At what biaxial strain in its plane does the minimum direct gap of GeSn3Se7S (single layer) come to 0.855 eV, within 0.006 eV? The runs below, done with SCAN in VASP 6.6.1, answer this. The crystal structures were relaxed beforehand with a different method, PBEsol. Keep in mind that we can run it at -1, 0, +1 and +2 %, and at no other setting.

At 0 %, the first calculation gave 0.784 eV.

That is too low, and from one run alone it isn't clear which way to go, so the second run was at +2 %. It gave 0.855 eV. That meets the target within the tolerance, so there was no need to go further. In all, the search used two runs.